Locating a desired value of ionisation energy among films that contain nitrogen

To find which of 8 films that contain nitrogen reaches an ionisation energy of 5.6 eV to within 0.1 eV, candidates were calculated in turn using RPBE as implemented in VASP 6.6.1. The crystal structures used in these calculations had previously been relaxed with PBE.

For each candidate, the band gap had already been calculated. These values are as follows.

```json
[
  {"candidate": "BeSiN2(110)", "crystal structure": "I-42d", "film": "10.1 Å", "band gap (eV)": 2.44},
  {"candidate": "YScIn2N4(11-20)", "crystal structure": "–", "film": "7 Å, Y at the surface", "band gap (eV)": 1.19},
  {"candidate": "AlGa2N3(11-20)", "crystal structure": "P3m1", "film": "4.8 Å", "band gap (eV)": 1.31},
  {"candidate": "Sc4AlInN6(010)", "crystal structure": "Cmmm", "film": "20.2 Å", "band gap (eV)": 0.46},
  {"candidate": "InN(110)", "crystal structure": "zinc blende", "film": "7.1 Å", "band gap (eV)": 0.64},
  {"candidate": "ScInN2(11-20)", "crystal structure": "–", "film": "7 Å, Sc at the surface", "band gap (eV)": 1.35},
  {"candidate": "ScN(110)", "crystal structure": "rock salt", "film": "6.4 Å", "band gap (eV)": 1.03},
  {"candidate": "Si3N4(0001)", "crystal structure": "P6_3/m", "film": "7.3 Å", "band gap (eV)": 1.89}
]
```

Earlier results for films that contain nitrogen show that those with a larger band gap mostly have a higher ionisation energy, and this trend guided the choice.

The search begins with Sc4AlInN6(010), which gives 3.6 eV. The value being too low, the search turns to ScInN2(11-20), which has a larger band gap (1.35 eV). Its calculated value is 4.4 eV. The result lies below the target, and the search moves to a larger band gap. For Si3N4(0001) (1.89 eV) the calculation yields 5.6 eV. This crystal is therefore the one that was sought, and the search ended there.